Using PBEsol in VASP 6.6.1, we search for the share of S replaced by O at which the volume per atom of BaS (rock salt) equals 24.437 Å³ within 0.600 Å³. Runs are possible only at 0, 25, 50, 75 and 100 %.

Starting at 25 % gives 29.502 Å³.

Too high. One point gives no direction, so the second run is at 75 %, giving 24.019 Å³.

The result meets the target of 24.437 Å³ within tolerance, and the search is complete.

By interpolation, the value would be exactly 24.437 Å³ at about 71.2 %.